The question is which biaxial strain in the (001) plane brings the volume per atom of AlP (zinc blende) to 21.388 Å³, within 0.020 Å³. Each run uses GFN1-xTB in tblite 0.8.0. Only the settings -1, -0.5, 0, +0.5 and +1 % are available for runs.

Run one: 0 %, with 21.501 Å³.

The current value is too high. As stretching a crystal usually gives it more volume, the search steps to -1 % and obtains 21.286 Å³.

A linear estimate from the last two runs puts the target near -0.53 %. The closest setting, -0.5 %, yields 21.392 Å³.

This is within tolerance of the target, 21.388 Å³, and the search ends after three runs.